We search for the shear strain ε_xz that brings the energy above the undeformed crystal of ZnSiP2 (chalcopyrite) to 1.0 meV/atom. The tolerance is 0.3 meV/atom. All runs use PBE in the unnamed code. The runs are limited to +0.4, +0.8, +1.2, +1.6 and +2 %.

First run: at +2 %, the value is 6.7 meV/atom. The value so far is too high. We know that the energy rises as the crystal is deformed further. This points to +1.6 % as the next setting. It gives 4.3 meV/atom. The value moved toward the target but did not reach it. A run further on, at +0.8 %, gives 1.1 meV/atom. The tolerance is met, so the search ends. It took three runs in total.

The table gives each run in the sequence in which it was done.

| strain (%) | energy above the undeformed crystal (meV/atom) |
|---|---|
| 2 | 6.7 |
| 1.6 | 4.3 |
| 0.8 | 1.1 |